### Screening crystals of space group P3m1 by transverse speed of sound

Goal: a transverse speed of sound of 3.99 km/s, to within 0.09 km/s. The candidates are 14 crystals of space group P3m1. PET-OMAD-S calculations in UPET are run for one at a time.

Each candidate comes with a known mean atomic mass:

| candidate | mean atomic mass (u) |
|---|---|
| Al2InAsP2 | 51 |
| MgZnO2 | 30 |
| AlGaIn4P6 | 62 |
| AlGaIn4N6 | 53 |
| ZrHfTiN3 | 60 |
| TaWGe | 146 |
| HfNbWC3 | 82 |
| Cd2HgTe2Se | 127 |
| AlGa3P4 | 45 |
| Ga3SbPN | 63 |
| YScAlN3 | 34 |
| Al2In6AsP7 | 65 |
| Lu2Au2GeSn | 156 |
| AlGaIn4As6 | 84 |

For crystals of space group P3m1, earlier results help. When the mean atomic mass is higher, the transverse speed of sound is mostly lower. The choice follows this trend.

The search begins with Cd2HgTe2Se. It gives 1.46 km/s. Below target, so the search turns to a lower mean atomic mass. YScAlN3 has 34 u and gives 4.85 km/s. Linear estimate: mean atomic mass near 58 u. Of the remaining crystals, ZrHfTiN3 is closest (60 u). The calculation gives 3.93 km/s. The result matches 3.99 km/s within the tolerance. The search among the crystals stops here.